We want to know the strain along [001] under uniaxial stress at which CaAgO2 (Cmme) has a volume per atom of 13.645 Å³, to within 0.020 Å³. The runs below were done with MACE-MPA-0 in MACE. Results can be looked up for the settings -2.4, -1.2, 0, +1.2 and +2.4 %, but not for any intermediate setting.

A first calculation at 0 % yields 13.816 Å³. The value so far is too high. Since stretching a crystal usually gives it more volume, the next run moves to -2.4 %, which gives 13.631 Å³. The result lies within the tolerance, and no further runs are needed.